This section looks for the share of Zr replaced by Nb that gives ZrB2 (P6/mmm) a Debye temperature of 899.98 K, within 3.00 K. All runs use PBEsol in VASP 6.6.1. Calculations are available only at 0, 33.3, 66.7 and 100 %.

The starting point is 100 %. There the value is 885.22 K. The first run used an extreme setting. Its value was too low. Only settings on one side remain. The next run uses 66.7 %. It gives 900.57 K. The result matches the target of 899.98 K within the tolerance. No further run is needed. By interpolation, the setting for exactly 899.98 K is about 68.0 %.